To find the strain along [100] under uniaxial stress that gives NiWMo2 (Cmm2) a uniaxial stress of 2.041 GPa (within 0.400 GPa), I ran UPET with PET-OMAD-S at several settings. Keep in mind that the settings are limited to -1.6, -0.8, +0.8 and +1.6 %.

I began with a run at +1.6 %. It came out at 3.599 GPa. So far the value is too high. Since more stretching needs more tensile stress, the next setting should be +0.8 %. It gives 1.787 GPa. This lies within the tolerance of the target. The search took two runs.